Among 11 crystals that contain selenium, we look for one whose maximum zone-centre phonon frequency without LO shift is 344 cm⁻¹, to within 5 cm⁻¹. Each candidate is calculated separately with rVV10, using VASP.

Before starting, it helps to recall the mean nearest-neighbour distance of the candidates, known from earlier calculations:

\begin{tabular}{lr}
\hline
candidate & mean nearest-neighbour distance (Å) \\
\hline
TiSnSe2S2 (P3m1) & 2.5885 \\
Ga4TeSe3 (P3m1) & 2.5268 \\
InSe (P6\_3/mmc) & 2.7048 \\
NbSbSe4 (P-6m2) & 2.7597 \\
Mg2Al2Se5 (P-3m1) & 2.4972 \\
HfSeS (P3m1) & 2.6138 \\
CdGeSe2 (P4/mmm) & 2.8812 \\
Ga4TeSeS2 (P3m1) & 2.4812 \\
PdSeS (Pca2\_1) & 2.3235 \\
MoTeSe (P6\_3mc) & 2.6472 \\
Ge4TeSe2S (Pm) & 2.5888 \\
\hline
\end{tabular}

For crystals that contain selenium, earlier results suggest a simple trend: the mean nearest-neighbour distance and the maximum zone-centre phonon frequency without LO shift tend to move in opposite directions, so a larger mean nearest-neighbour distance mostly means a lower maximum zone-centre phonon frequency without LO shift. We let this trend guide the search.

1. We start the search with Ga4TeSeS2 and obtain 304 cm⁻¹.
2. That lies below the target, so we look for a smaller mean nearest-neighbour distance. The choice is PdSeS, whose mean nearest-neighbour distance is 2.3235 Å, and the result is 343 cm⁻¹.

This crystal is the one we were looking for, so the search ends here.